**Target electron affinity among films with (11-20) faces**

Among 9 films with (11-20) faces, the workflow seeks one with an electron affinity within 0.06 eV of 3.29 eV, calculating the electron affinity with PBE in SIESTA for one candidate at a time.

Earlier calculations give the band gap of each candidate:

| candidate | crystal structure | film | band gap (eV) |
|---|---|---|---|
| AlIn2Sb2As(11-20) | P3m1 | 6.7 Å | 0.5 |
| GaInSe3(11-20) | R3c | 6.8 Å | 0.7 |
| MgZn3Te2S2(11-20) | P3m1 | 8.3 Å | 2.2 |
| InAlN2(11-20) | – | 7 Å, Al at the surface | 1.2 |
| GaCuSeS(11-20) | P3m1 | 3.9 Å | 1.8 |
| AlGaInP3(11-20) | P3m1 | 6.0 Å | 0.7 |
| MgZnO2(11-20) | R-3m | 9.1 Å | 1.1 |
| CaCuP(11-20) | P6_3/mmc | 4.0 Å | 1.2 |
| Al3GaAs3P(11-20) | R3m | 10.0 Å | 0.8 |

For films with (11-20) faces, the electron affinity is mostly smaller where the band gap is larger, according to earlier results. The next candidate is chosen on this basis.

The first candidate is MgZnO2(11-20), with an electron affinity of 3.37 eV.

To lower the result, InAlN2(11-20) is tried, with a larger band gap of 1.2 eV. It gives 4.42 eV.

The result for InAlN2(11-20) moved away from the target, against the rule of thumb, so band gap is not all that counts. The search continues. Next, with a larger band gap: GaCuSeS(11-20) (1.8 eV), giving 3.44 eV.

Since the value is too high, the next candidate is MgZn3Te2S2(11-20), whose band gap is larger (2.2 eV). Result: 3.27 eV.

The search stops here, since this crystal matches 3.29 eV.